This study searches for the thickness of a film with (0001) faces that brings the surface energy of Co (hcp) to 1.92 J/m², to within 0.02 J/m², using SevenNet-l3i5 calculations in SevenNet 0.13.0. Only the settings 5.9, 9.9, 13.9 and 17.8 Å were available for the runs.

Starting from 13.9 Å, the first result is 1.75 J/m².

The result falls short of the target, and one run is not enough to tell which way to go. At 9.9 Å, the second run yields 1.92 J/m².

This meets the target of 1.92 J/m² within the tolerance, so the search stops after two runs.